Out of 10 films that contain aluminium, I want one whose electron affinity comes to 3.8 eV within 0.1 eV. The calculations use LDA in GPAW, and I do them for one candidate at a time. All structures used here had already been relaxed with PBEsol. The table below lists the band gap of each candidate from earlier calculations.

| candidate | crystal structure | film | band gap (eV) |
|---|---|---|---|
| AlGaInAs3(11-20) | P3m1 | 8.2 Å | 1.0 |
| Li4TaAlO6(010) | Amm2 | 15.5 Å | 3.1 |
| AlBN2(11-20) | – | 9 Å, Al at the surface | 2.7 |
| TaAlO4(001) | C2/m | 12.3 Å | 3.6 |
| AlBAsN(010) | Cm | 5.3 Å | 1.3 |
| Al2O3(0001) | P3_121 | 5.5 Å | 3.5 |
| AlGaInP3(010) | Imm2 | 7.9 Å | 1.1 |
| AlAuTe2(11-20) | P3m1 | 4.4 Å | 1.9 |
| Al2GaAs3(11-20) | P3m1 | 4.0 Å | 1.8 |
| Al2GaSb3(010) | Imm2 | 13.0 Å | 0.6 |

Earlier results for films that contain aluminium show that those with a larger band gap mostly have a smaller electron affinity. This relation guides the choice among the candidates.

First run: Al2GaSb3(010), giving 4.2 eV. Since the result is above the target, I picked a crystal with a larger band gap: AlBAsN(010), at 1.3 eV. It gives 4.0 eV. The straight line through the last two results meets the target near a band gap of 2.0 eV, so I ran AlAuTe2(11-20), whose band gap of 1.9 eV is the closest left. It gives 3.6 eV. Linear estimate from the last two results: a band gap of about 1.6 eV. Nearest remaining candidate: Al2GaAs3(11-20), with 1.8 eV. Result: 3.8 eV. This is the crystal I was looking for, so the search ends here.